Searching crystals of space group Pm-3m for a target bulk modulus

This search covers 10 crystals of space group Pm-3m. The goal is a bulk modulus of 264.7 GPa, within 10.0 GPa. Each candidate is calculated in turn with AM05 in SIESTA 5.4.2.

The table below lists the mean nearest-neighbour distance of each candidate. These values come from earlier calculations.

```
candidate  mean nearest-neighbour distance (Å)
La4SbAs3                                  3.11
RbNa3F4                                   2.54
La4Bi3Sb                                  3.27
K4H3I                                     3.21
NbO                                       2.10
K4HI3                                     3.49
SbO                                       2.34
Ta3MoC4                                   2.21
Y3InN                                     2.59
HfTa3C4                                   2.24
```

For crystals of space group Pm-3m, earlier data link mean nearest-neighbour distance and bulk modulus in opposite directions. A larger mean nearest-neighbour distance mostly comes with a lower bulk modulus. The search follows this link.

The search starts with Y3InN. The result is 91.1 GPa.

The value is too low. The next crystal, NbO, has a smaller mean nearest-neighbour distance of 2.10 Å. The result is 264.2 GPa.

The result is within the tolerance of the target. This crystal is the answer, found after two runs.